Among 8 crystals of space group P-4m2, a band gap of 1.26 eV (tolerance 0.20 eV) is sought. Each candidate is calculated in turn with HSE06 using VASP 6.6.1.

Candidates and their volume per atom, from prior calculations:

```
candidate      volume per atom (Å³)
ZrSnO4                         11.4
Si3SnO8                        19.3
MgZnS2                         21.3
MgCdS2                         24.0
Na4InBH8Cl2O8                  11.9
MnBeSe2                        21.3
HgPbTe2                        41.6
GaAgTe2                        30.8
```

Trend from earlier results, limited to crystals of space group P-4m2: larger volume per atom, mostly smaller band gap. Candidates are picked accordingly. First calculated: Na4InBH8Cl2O8, at 5.47 eV. Since the value is above the target, a candidate with a larger volume per atom follows: GaAgTe2, at 30.8 Å³. Result: 0.53 eV. To bring the value up, MgZnS2 is taken next, with a smaller volume per atom of 21.3 Å³. It gives 3.79 eV. The value is above the target, so MgCdS2 comes next. Its volume per atom, 24.0 Å³, is larger, and its result is 3.16 eV. The search ended without a match. The wanted crystal should have a volume per atom between 24.0 Å³ and 30.8 Å³. None of the untried candidates lies in this interval. Closest: GaAgTe2, with 0.53 eV.